**Biaxial strain in the (010) plane as a control parameter for the mean nearest-neighbour distance of Ge9C (Cm)**

The question addressed here is the biaxial strain in the (010) plane needed for the mean nearest-neighbour distance of Ge9C (Cm) to reach 2.290 Å within 0.002 Å. It is answered by PET-MAD-S 1.6 calculations run in UPET. Calculations are available only at -1.5, 0, +1.5 and +3 %.

The first run, at 0 %, gives 2.275 Å. So far the value is too low. It is known that stretching a crystal usually moves its atoms apart. The next run accordingly used +3 % and obtained 2.303 Å. From a linear estimate through the last two points, the target lies at about +1.6 %. The next run therefore uses +1.5 % and gives 2.289 Å. With this result inside the tolerance, the search is complete.